### Search for a target effective electron mass among crystals of space group P3m1

Which of 17 crystals of space group P3m1 comes to an effective electron mass of 0.24 mₑ, within 0.03 mₑ, was determined through successive GLLB-SC calculations in GPAW, one candidate per run. The atomic positions and cell shapes had been optimized beforehand with PBE.

Earlier calculations give the minimum direct gap for each candidate, as shown below.

| candidate | minimum direct gap (eV) |
|---|---|
| AlIn2P3 | 2.10 |
| Zn5PbSe6 | 2.03 |
| Zn2CdHg3S6 | 0.95 |
| MgHg2SeS2 | 0.83 |
| Cd3HgS4 | 1.43 |
| ScGaN2 | 3.64 |
| ZnSiN2 | 1.76 |
| CdPbSeS | 2.30 |
| Zn3CdSe2S2 | 1.59 |
| CaBe2CS | 3.45 |
| ZrSi7C8 | 1.48 |
| Si7PbC8 | 1.04 |
| MgGeN2 | 1.01 |
| ScAl4BN6 | 4.97 |
| Be3HgS4 | 2.00 |
| MgZn3Se4 | 2.43 |
| YAl5N6 | 4.67 |

Earlier results for crystals of space group P3m1 show that those with a larger minimum direct gap mostly have a larger effective electron mass, and this trend guided the choice.

A calculation for Cd3HgS4, the first candidate, yields 0.13 mₑ.

This is too low, so a crystal with a larger minimum direct gap is taken next: Zn3CdSe2S2, with a minimum direct gap of 1.59 eV. It gives 0.14 mₑ.

The value being too low, the search turns to Be3HgS4, which has a larger minimum direct gap (2.00 eV). Its calculated value is 0.42 mₑ.

Drawing a straight line through the last two points suggests a minimum direct gap of roughly 1.74 eV, and ZnSiN2, at 1.76 eV, is the closest candidate left. Its value is 0.26 mₑ.

Its result meets the target of 0.24 mₑ within the tolerance, which identifies it as the crystal sought.